For SnO (P4/nmm), the isotropic strain was sought at which the energy above the undeformed crystal equalled 8.0 meV/atom to within 1.0 meV/atom. The runs used PBE+D3(BJ) in the unnamed plane-wave code. The workflow allowed runs at +0.6, +1.2, +1.8, +2.4 and +3 % and at no other settings.

Starting at +0.6 %, the calculated value was 0.9 meV/atom. Because the energy rises as the crystal is deformed further, a result that was too low indicated which side to search next. The workflow ran +1.2 % and obtained 3.4 meV/atom. Continuing in the same direction, the next run was made at +1.8 %. The result was 7.5 meV/atom. The result lay close enough to the target of 8.0 meV/atom, so the search stopped here.